Calculations with PET-OMAD-S in UPET 0.3.1, carried out for one candidate at a time, are used to find which of 11 crystals that contain phosphorus has a transverse speed of sound of 1.84 km/s within 0.08 km/s.

The volume per atom of every candidate is known from earlier calculations and is given in the following table.

```
candidate,volume per atom (Å³)
BiPO4 (I4_1/a),11.7
Al3As2P (Imm2),22.0
Cu3PSe4 (P-43m),20.0
Ga3InBiSb2P (Cm),28.3
Sc4Cu2AsPSe4 (C222),24.4
Al3AsPN (Imm2),17.1
CdHgAs2P2 (C2),23.4
WMoAs2P2 (Cm),15.6
ScP (rock salt),18.0
CsKSn2P2 (P3m1),30.6
Ca2LaPC (P4mm),24.5
```

In earlier work on crystals that contain phosphorus, crystals with a larger volume per atom were mostly found to have a lower transverse speed of sound. The search uses this tendency to select candidates. The initial calculation, for Ga3InBiSb2P, yields 1.96 km/s. This is too high, so a crystal with a larger volume per atom is taken next: CsKSn2P2, whose volume per atom is 30.6 Å³. It gives 1.90 km/s. With its result inside the tolerance, this crystal is the one sought, and no further candidates are examined.